A search is made among 13 crystals that contain germanium for an effective hole mass of 1.698 mₑ, within 0.070 mₑ. One candidate at a time is calculated, with rSCAN in VASP 6.6.1. Values of minimum direct gap from earlier calculations are given for each candidate in the table below.

\begin{tabular}{lrr}
\hline
candidate & structure & minimum direct gap (eV) \\
\hline
ZrGeO4 & Cmmm & 1.92 \\
HfGeO4 & I-4m2 & 4.10 \\
HfPtGe & half-Heusler & 1.58 \\
Si3Ge7 & R3m & 0.82 \\
TiSi2GeO8 & Immm & 2.11 \\
HfGeO4 & Cmmm & 2.23 \\
Si2GeSnO8 & Immm & 3.30 \\
Si3GeO8 & C2/m & 4.85 \\
TiSi2GeO8 & P3m1 & 5.10 \\
Hf2GeSnO8 & Cmm2 & 3.22 \\
Zr2GeSnO8 & Cmm2 & 3.13 \\
CdGeO3 & R-3c & 1.75 \\
Si3Ge5Sn2 & I-4m2 & 0.32 \\
\hline
\end{tabular}

The choice was guided by earlier results for crystals that contain germanium: where the minimum direct gap is larger, the effective hole mass is mostly larger as well.

First candidate: HfPtGe. Result: 0.309 mₑ. Since the last value falls short of the target, a candidate with a larger minimum direct gap is chosen. HfGeO4 (I-4m2) (4.10 eV) gives 3.443 mₑ. The last two results, joined by a straight line, point to a minimum direct gap of about 2.70 eV. Nearest among those left is Zr2GeSnO8 (3.13 eV), which gives 1.884 mₑ. Too high. Next comes HfGeO4 (Cmmm), whose minimum direct gap is smaller (2.23 eV). Result: 1.660 mₑ. The target of 1.698 mₑ is met by this crystal. The search is complete after four runs.